Which of 11 crystals of space group Cm has a mean nearest-neighbour distance of 2.8140 Å, within 0.0200 Å? The mean nearest-neighbour distance is calculated with r2SCAN+D3(BJ) in VASP, one candidate at a time.

The table gives the known mean atomic mass for every candidate.

```
candidate     mean atomic mass (u)
Sn2Te3S                      108.7
Ta2ReMoS8                     75.0
In5BiTe9                     128.8
Bi3SbSe4S2                   112.9
Bi3SbTeSe3S2                 117.7
Mo4SeS7                       57.3
W2Mo2Se5S3                    87.6
TaNbPdS6                      63.6
Bi3SbS8                       83.8
ZrSn2Se3S3                    73.5
NbMoS4                        52.8
```

In earlier results for crystals of space group Cm, the mean atomic mass and the mean nearest-neighbour distance mostly rise together: a higher mean atomic mass comes with a larger mean nearest-neighbour distance. The search uses this.

The calculation for In5BiTe9, the first candidate, yields 2.9021 Å. This is too high, so a crystal with a lower mean atomic mass is next: Bi3SbTeSe3S2, with 117.7 u. It gives 2.8262 Å. This crystal is the one sought, and the search ends.